Determination of the biaxial strain in the (001) plane that sets the volume per atom of KNa2Sb (Heusler)

This search looks for the biaxial strain in the (001) plane that gives KNa2Sb (Heusler) a volume per atom of 28.94 Å³, allowing 0.05 Å³. All runs are done in VASP 6.6.1 with PBEsol. The available settings are restricted to -1.6, -0.8, 0, +0.8 and +1.6 %.

A first calculation at 0 % gives 28.38 Å³. +1.6 % is chosen next because the value so far is too low and stretching a crystal usually gives it more volume. It gives 28.92 Å³. This is within the tolerance of the target, and the search stops after two runs.